The question addressed here is which of 10 crystals of two elements reaches a volume per atom of 13.17 Å³, with a tolerance of 0.60 Å³. It is answered by calculating the volume per atom with PBEsol+D4 in the unnamed code, candidate by candidate.

The following table lists the candidates together with their mean atomic mass, which is already known.

```
candidate           mean atomic mass (u)
InPd (CsCl type)                     111
TaSi2 (P6_222)                        79
TiO2 (P4_2/mnm)                       27
GaSb (zinc blende)                    96
GaN (zinc blende)                     42
As2Se (I4_1/amd)                      76
FePt (P4/mmm)                        125
LaP (rock salt)                       85
MoSi2 (P6_222)                        51
TiCo (CsCl type)                      53
```

Among crystals of two elements, earlier results indicate that a higher mean atomic mass mostly goes with a larger volume per atom. The choice of candidates follows this trend.

1. The search begins with LaP, for which the calculated volume per atom is 26.28 Å³.
2. Too high, so TiO2 is tried next, with a lower mean atomic mass of 27 u. Its result is 10.22 Å³.
3. From the last two results, a linear estimate suggests a mean atomic mass of about 38 u. The nearest candidate still available is GaN, with a mean atomic mass of 42 u. It returns 11.18 Å³.
4. A linear estimate from the two most recent results places the target near a mean atomic mass of 73 u. The closest remaining candidate is As2Se (76 u), which yields 20.47 Å³.
5. A straight line through the last two results puts the target at a mean atomic mass of about 49 u. Among the remaining candidates, MoSi2 comes nearest, with 51 u, and it gives 13.01 Å³.

This lies within the tolerance around the target of 13.17 Å³, so this crystal is the one sought. The search required five runs.